Biaxial strain in the (0001) plane and the band gap of HfSiC2 (P6_3mc): locating a target value

The task is to find the biaxial strain in the (0001) plane at which HfSiC2 (P6_3mc) has a band gap of 1.003 eV. A deviation of 0.030 eV is allowed. Each run is a calculation with PBE, done in ABINIT 10.8.3. Structure relaxation was done earlier, with PBEsol. The runs can be done at -2.25, -1.5, -0.75 and 0 %. No other settings are possible.

First, a run at 0 %. This gives 1.072 eV.

Step 2. The value from the first run is too high. That run used an end setting, so all remaining settings lie on one side of it. We take -0.75 % next. The result is 0.946 eV.

No setting meets the tolerance. The target 1.003 eV falls between the results for -0.75 % and 0 %, which are neighbouring settings. The closer of the two is -0.75 %. It gives 0.946 eV. A linear estimate puts the target at about -0.41 %.